**The biaxial strain in the (010) plane at which W2TeS3 (Imm2) reaches a chosen volume per atom**

This section determines the biaxial strain in the (010) plane for which W2TeS3 (Imm2) attains a volume per atom of 19.6 Å³, to within 0.1 Å³, using PBE+D3(BJ) calculations in VASP. Only the settings -0.8, 0, +0.8 and +1.6 % are available for the runs.

The first calculation, at 0 %, gives 19.3 Å³. Stretching a crystal usually gives it more volume, as is known from physics. With the current value too low, this fixes the side on which the next setting lies, and +1.6 % was therefore run. Its result was 19.9 Å³. A straight line through the last two results reaches the target at about +0.80 %. The nearest available setting is +0.8 %, which gives 19.6 Å³. This is close enough to the target to end the search, which took three runs in total.